# Dependence of the density of Ni3Pd3Si2Ge (P-6) on biaxial strain in the (0001) plane

For Ni3Pd3Si2Ge (P-6), the biaxial strain in the (0001) plane is varied until the density is within 0.008 g/cm³ of 9.159 g/cm³. All runs use WC in GPAW. No runs are provided outside the set -3, -2, -1 and 0 %.

Run 1: 0 %, result 9.057 g/cm³. Value so far: too low. Physically, stretching a crystal usually lowers its density. The search therefore moves to -1 %, with the result 9.104 g/cm³. Fitting a straight line to the last two results puts the target near -2.2 %. The run at -2 %, the closest available setting, gives 9.160 g/cm³. The result matches 9.159 g/cm³ within the tolerance. The search ends after three runs.

All runs, in chronological order:

```
strain (%)  density (g/cm³)
0                     9.057
-1                    9.104
-2                    9.160
```